Here, 13 crystals that contain tellurium are candidates. One of them should have an effective electron mass of 0.14 mₑ, within 0.01 mₑ. The candidates are calculated one by one with PBEsol, using GPAW.

The band gap of each candidate is known from earlier calculations. The values are listed below.

| candidate | band gap (eV) |
|---|---|
| AlGaHgTe4 (I-4) | 1.14 |
| Be4Te3Se (P-4m2) | 1.74 |
| Rb5AgTe3 (P-62m) | 1.04 |
| Mg6TeSeS4 (P3m1) | 1.13 |
| Zn2HgTe3 (P3m1) | 0.28 |
| Mg4TeSeS2 (P3m1) | 1.37 |
| Zn8Te4SeS3 (I-4m2) | 0.88 |
| TaAu3Te2Se2 (Cmm2) | 0.67 |
| Mg5HgTe2Se3S (Cm) | 1.38 |
| Cd4HgTe5 (I-4) | 0.39 |
| MgZn3Te2Se2 (P3m1) | 0.71 |
| Zn2Cd2TeSeS2 (Fmm2) | 0.69 |
| CsBiTe2 (R-3m) | 1.01 |

Earlier results are available for crystals that contain tellurium. They show that those with a larger band gap mostly have a larger effective electron mass, and the candidates are chosen accordingly.

First, Mg4TeSeS2 is calculated. The result is 0.23 mₑ. Too high a value is found. Next comes CsBiTe2, whose band gap is smaller, at 1.01 eV. The result is 0.14 mₑ. The target is met by CsBiTe2, with 0.14 mₑ. In all, two runs were made.